**Searching among crystals of two elements for a target density**

Here we search 11 crystals of two elements for a density of 3.259 g/cm³ within 0.500 g/cm³. We run MACE-MPA-0 calculations in MACE, one candidate after the other.

To guide the search we use the mean atomic mass, already known for each candidate and listed below.

\begin{tabular}{lrr}
\hline
candidate & structure & mean atomic mass (u) \\
\hline
BaAl4 & I4/mmm & 49 \\
Zn2Al5 & C2/m & 38 \\
FeMo & P4/mmm & 76 \\
PtSi4 & P4/nbm & 61 \\
CrRe2 & P-3m1 & 141 \\
TiMo & Cmmm & 72 \\
AlN & Pa-3 & 20 \\
Ni2Ge & P6\_3/mmc & 63 \\
Mo4N3 & I4/mmm & 61 \\
PtIr & Pmmn & 194 \\
LiPt & CsCl type & 101 \\
\hline
\end{tabular}

The search is guided by a trend seen in earlier results for crystals of two elements, where a higher mean atomic mass mostly goes with a higher density.

1. The first candidate is CrRe2, and its density comes out as 16.500 g/cm³.
2. Too high. We therefore choose AlN, with a lower mean atomic mass of 20 u, and obtain 3.366 g/cm³.

This result agrees with 3.259 g/cm³ within the tolerance, and the search ends with this crystal after two runs.